### Searching crystals of two elements for a given Young's modulus

The question addressed here is which of 12 crystals of two elements reaches a Young's modulus of 284.1 GPa, allowing a deviation of 10.0 GPa. Candidates were calculated singly with MACE-MPA-0 in MACE.

The volume per atom of each candidate is known from earlier calculations and is listed in the table below.

| candidate | structure | volume per atom (Å³) |
|---|---|---|
| NbP | WC type | 15.5 |
| TaNb5 | F-43m | 18.9 |
| TaRu3 | Cu3Au type | 15.0 |
| NiRu2 | C2/m | 13.0 |
| TiMo2 | cubic Laves | 16.7 |
| Ge7Sn5 | Cm | 28.2 |
| IrRu | P4/mmm | 14.2 |
| PbF2 | fluorite | 18.1 |
| Co6Ir | C2/m | 11.6 |
| Au2Se3 | Fdd2 | 25.9 |
| ZnP2 | Pna2_1 | 20.0 |
| CoNi2 | CdI2 type | 11.0 |

Among crystals of two elements, a larger volume per atom has in earlier results mostly gone together with a lower Young's modulus, and the search makes use of this. The value obtained for TaRu3, the starting candidate, is 306.4 GPa. The next candidate is NbP, selected for its larger volume per atom of 15.5 Å³, since the previous value was too high. Its result is 290.6 GPa. This crystal meets the target within the tolerance and is the one sought.